Finding the share of Hf replaced by Ti that gives Hf3Si2 (P4/mbm) a desired volume per atom

At which share of Hf replaced by Ti does the volume per atom of Hf3Si2 (P4/mbm) come to 16.48 Å³, within a tolerance of 0.10 Å³? To answer this, a series of r2SCAN calculations was run in VASP. Calculations are available only at 0, 16.7, 50, 83.3 and 100 %, so the answer can be given only in terms of these settings.

The first run, at 100 %, gives 15.15 Å³. With the first run at one end of the range producing a value that was too low, only settings lying on one side were left to examine. Of these, 50 % came next, and the result was 16.52 Å³.

With this value inside the tolerance, the search is complete, having taken two runs in total. Interpolation between the calculated points places the setting for exactly 16.48 Å³ at about 51.5 %.